## Finding the strain along [100] under uniaxial stress that gives In3Sb2P (Imm2) the transverse strain I want

Which strain along [100] under uniaxial stress brings the transverse strain of In3Sb2P (Imm2) to -0.212 %, within 0.050 %, can be answered with MACE-MPA-0 calculations in MACE, and that is what was done here. We can run the calculation at -1.5, -0.75, +0.75 and +1.5 % and at no other setting.

Starting at -1.5 %, the calculation yields 0.483 %. Because a crystal that is stretched in one direction usually shrinks across it, a result that is too high points toward -0.75 %. Running that setting gives 0.241 %. A straight line through the last two runs reaches the target at about +0.65 %. The nearest available setting is +0.75 %, which gives -0.243 %. This is close enough to the target of -0.212 %, and the search ends after three runs.